A search among crystals of three elements for a prescribed band gap

This search examines 9 crystals of three elements for a band gap of 1.5 eV, with a tolerance of 0.1 eV. Each candidate is calculated individually with PBE, using GPAW.

As a basis for the selection, the table lists the previously known mean atomic mass of each candidate.

| candidate | structure | mean atomic mass (u) |
|---|---|---|
| Si3Ge4Sn | Pmm2 | 62 |
| K5AuSb2 | R-3m | 79 |
| InCuAg2 | P3m1 | 99 |
| MgVHg6 | P-6m2 | 160 |
| LaIr2As2 | P4/nmm | 135 |
| Y2Ge2O7 | Fd-3m | 40 |
| TiCoAs | half-Heusler | 61 |
| GaAlAs2 | Pmc2_1 | 62 |
| Zr5SiN8 | I-4 | 43 |

The choice of candidates is guided by earlier results for crystals of three elements, in which a higher mean atomic mass mostly accompanies a smaller band gap.

For K5AuSb2, the first candidate, the band gap comes out as 0.8 eV.

This is too low, so a crystal with a lower mean atomic mass is taken next. The choice is Y2Ge2O7, with a mean atomic mass of 40 u, and it gives 3.0 eV.

As the result exceeds the target, the next candidate should have a higher mean atomic mass. Si3Ge4Sn, at 62 u, is chosen and yields 0.2 eV.

As the result falls short of the target, the next candidate should have a lower mean atomic mass. Zr5SiN8, at 43 u, is chosen and yields 1.5 eV.

The search among the crystals is therefore complete, with this crystal meeting the target of 1.5 eV.